The question here is what pressure brings the minimum optical phonon frequency of Ga2TeSe (P-6m2) to 28.1 cm⁻¹, within 0.6 cm⁻¹. Runs with PET-MAD-S 1.6+D3(BJ) in UPET 0.3.1 are used to find it. The data set contains runs for 0, 1, 2, 3 and 4 GPa, and for no other settings.

The search starts at 3 GPa, where the result is 29.5 cm⁻¹. The result lies above the target. To learn which way to go, a second run is made at 4 GPa, giving 32.1 cm⁻¹.

Drawing a straight line through the last two results puts the target near 2.5 GPa. The closest setting that can be used is 2 GPa, and it gives 26.6 cm⁻¹. The search ends without a match. Of the available settings, 2 GPa and 3 GPa are neighbours, and their results fall on either side of 28.1 cm⁻¹. Neither lies within the tolerance. The nearer one is 3 GPa, at 29.5 cm⁻¹. Interpolating linearly between them gives about 2.5 GPa for the target.